Suppose a minimum direct gap of 3.858 eV is required, within 0.100 eV. Which of 11 crystals of space group I-42m provides it? We calculate candidates one at a time, using VASP with r2SCAN. Earlier calculations give the following values of formation energy for the candidates.

```
candidate	formation energy (eV/atom)
K3TaO8	-1.604
In4SbAsP2	-0.314
BaSrZr2O6	-3.636
NaLaSn2O6	-2.368
SrTi2PbO6	-3.033
ZrCdCu2Se4	-0.751
ZrAl2PbO6	-2.863
VCu3O4	-1.376
LaLuY2O6	-3.512
CaZr2PbO6	-3.162
LaLuIn2O6	-2.623
```

Earlier results for crystals of space group I-42m show that those with a higher formation energy mostly have a smaller minimum direct gap. This guides the choice of the next candidate. A first calculation on NaLaSn2O6 returns 2.763 eV. Too low, then. Next is CaZr2PbO6, whose formation energy of -3.162 eV/atom is lower, and it yields 3.824 eV. This is the crystal we were looking for, so the search ends.